### Reaching a target band gap for AlN (P6_3/mmc) by adjusting the biaxial strain in the (10-10) plane

In this example we search for a value of the biaxial strain in the (10-10) plane. At that value, the band gap of AlN (P6_3/mmc) should be 3.103 eV, give or take 0.020 eV. We use PBE in Elk for every run. Keep in mind that only a few settings are available. They are -1.5, -0.75, 0, +0.75 and +1.5 %.

We begin at 0 %. The first run gives 3.268 eV. The target is lower than this. With only one run, the direction is unknown. So we also calculate at -0.75 %, which yields 3.348 eV.

From the last two runs, a linear estimate gives about +1.55 %. The nearest available setting is +1.5 %. It yields 3.099 eV. This is within the tolerance. So the search stops here.